The target is a shear modulus of 37.94 GPa, within 3.00 GPa. There are 10 crystals of space group R32 to choose from. Each is calculated in turn with PBE in VASP.

The table below shows the volume per atom for each candidate. The values come from earlier calculations.

```
candidate  volume per atom (Å³)
Ta2NbN3                   10.94
ZrCdO3                    13.74
ScGaO3                    11.06
YAlO3                     11.64
AlInS3                    20.13
CaZrS3                    24.08
ZnSnO3                    11.90
ZnSiO3                     9.20
V3S2                      14.37
MgGeO3                     9.99
```

Earlier results for crystals of space group R32 show a trend. Those with a larger volume per atom mostly have a lower shear modulus. We use this to guide the choice.

The first candidate is Ta2NbN3. Its shear modulus comes out at 232.07 GPa. This is too high, so the next candidate has a larger volume per atom: CaZrS3, with 24.08 Å³. It gives 24.93 GPa. Since the value is too low, we move to a smaller volume per atom. The candidate is AlInS3 (20.13 Å³), which gives 33.62 GPa. Too low. A crystal with a smaller volume per atom is next. V3S2 has 14.37 Å³ and gives 37.82 GPa. The result is close enough to the target of 37.94 GPa. This crystal is the answer, found after four runs.